Calculations with PBEsol in FLEUR MaX-R8.1 serve to find the biaxial strain in the (001) plane that brings the minimum direct gap of TiCoSb (half-Heusler) to 1.76 eV, to within 0.01 eV. Calculations are available only at 0, +0.8, +1.6 and +2.4 %, so the answer must be chosen from these settings.

The search begins at +1.6 % with a value of 1.72 eV.

The value is below the target. As a single point gives no direction, the next run is at +0.8 %, which yields 1.76 eV.

The target of 1.76 eV is thereby reached within the tolerance, after two runs in total.